**Identification of a crystal of prescribed electron affinity among films that contain titanium**

Among 11 films that contain titanium, a crystal with an electron affinity of 4.921 eV (tolerance 0.100 eV) is sought. Candidates are calculated one after the other with r2SCAN+rVV10 using the unnamed plane-wave code. Earlier calculations have given the band gap for every candidate. These values are collected below.

```
candidate,crystal structure,film,band gap (eV)
ZrTiO4(100),Pmma,3.9 Å,3.277
KLaTi2O6(100),I-42m,5.5 Å,3.498
ZrTi3O8(010),Cmmm,10.0 Å,1.895
HfTiO4(100),C2/m,5.1 Å,3.230
Cs2TiBr3Cl3(11-20),R3m,11.1 Å,1.897
Ti3Pb2O8(110),C2/m,10.6 Å,2.702
TiO2(001),I4_1/amd,7.2 Å,1.919
TiGeO4(100),Cmmm,9.6 Å,1.536
MgTiO3(0001),R-3,13.9 Å,4.028
KLaTiO4(100),P4/nmm,3.8 Å,4.061
TiNiGe(110),half-Heusler,7.9 Å,0.174
```

Among films that contain titanium, those with a larger band gap have mostly been found to have a smaller electron affinity. The choice is guided accordingly. The first crystal calculated is TiO2(001), with an electron affinity of 4.567 eV. The value falls short of the target. Next, TiGeO4(100) is chosen for its smaller band gap (1.536 eV), and 6.272 eV is obtained. A straight line through the last two results puts the target at a band gap of about 1.839 eV. Of the candidates left, ZrTi3O8(010) comes nearest, at 1.895 eV. It gives 5.473 eV. By a straight line through the last two points, the target lies near a band gap of 2.143 eV. Cs2TiBr3Cl3(11-20), with 1.897 eV, comes closest and gives 4.879 eV. This is the crystal that was sought, and the search ends after four runs.